Which of 12 films that contain nitrogen has a minimum direct gap of 0.412 eV, to within 0.100 eV? To answer this, candidates are calculated one after another with PBE, using VASP.

The mean nearest-neighbour distance of each candidate is known from earlier calculations and is listed below.

```
candidate         crystal structure                    film  mean nearest-neighbour distance (Å)
Ga2InN3(100)                 Cmc2_1                   5.0 Å                                 1.92
La2YSc2InN6(010)                  –  7 Å, La at the surface                                 2.31
ScAl2GaN4(110)                 P4mm                   8.6 Å                                 2.02
AlGa2P2N(100)                  Imm2                   7.3 Å                                 2.13
LiNO2(100)                     Imm2                   9.9 Å                                 1.45
BN(110)                 zinc blende                   5.1 Å                                 1.49
YScN2(110)                   P4/mmm                   7.1 Å                                 2.28
Ca3BN3(110)                  P4/mmm                   7.6 Å                                 1.89
LaNO4(110)                 I4_1/amd                   7.5 Å                                 1.57
Al2GaAsN2(100)                 P2_1                   5.2 Å                                 1.97
LiSi2N3(110)                      –  9 Å, Li at the surface                                 1.75
MgAl2N2(11-20)                 R-3m                   7.6 Å                                 1.93
```

Earlier results for films that contain nitrogen show that those with a larger mean nearest-neighbour distance mostly have a smaller minimum direct gap, and this guides the choice of candidates.

The search started from LiSi2N3(110), for which the calculated minimum direct gap is 3.819 eV. Because the result is too high, a candidate with a larger mean nearest-neighbour distance followed, namely La2YSc2InN6(010) with 2.31 Å. The calculated value is 0.384 eV. This crystal is therefore the one sought, and the search is concluded after two runs.